There are 10 crystals that contain niobium to choose from. The aim is a density of 2.994 g/cm³, within 0.200 g/cm³. Candidates are calculated one after the other with PBE in SIESTA 5.4.2. The table below lists the mean atomic mass of each candidate. These values are already known.

```
candidate          structure  mean atomic mass (u)
SrNbO3      cubic perovskite                 45.70
Ti2TaNbSi4              Pmmm                 60.24
NbFe3                  Fm-3m                 65.11
LiNbF6                   R-3                 26.73
TiNbVN3                 C2/c                 38.96
TiNb7                   P2/m                 87.28
HfNbAlC               P6_3mc                 77.60
TaNbMoSi6                 P2                 59.81
ZrNbF6                 Fm-3m                 37.26
Nb4AsP3                 Pmm2                 67.43
```

We use a rule from earlier results for crystals that contain niobium. In these crystals, the density mostly rises with the mean atomic mass. So a higher mean atomic mass points to a higher density.

The first candidate is TiNbVN3. Its density comes out at 6.564 g/cm³. This is above the target. A lower mean atomic mass should help. LiNbF6 has a mean atomic mass of 26.73 u, and its result is 3.091 g/cm³. The value meets the target of 2.994 g/cm³. The search ends with this crystal.